Finding the biaxial strain in the (11-20) plane that gives ZnGeO3 (R-3) a chosen onset of strong absorption

Let me now determine at which biaxial strain in the (11-20) plane the onset of strong absorption of ZnGeO3 (R-3) equals 5.763 eV to within 0.010 eV. I calculate it with r2SCAN (shifted to the HSE06 gap), running VASP. The runs I have available cover -2.25, -1.5, -0.75 and 0 % and nothing in between.

To start, I take 0 % and get 5.587 eV. Since the first run sat at the edge of the range and fell short, I can only move in one direction. I take -1.5 % and obtain 5.759 eV. That is within the tolerance, so I stop here.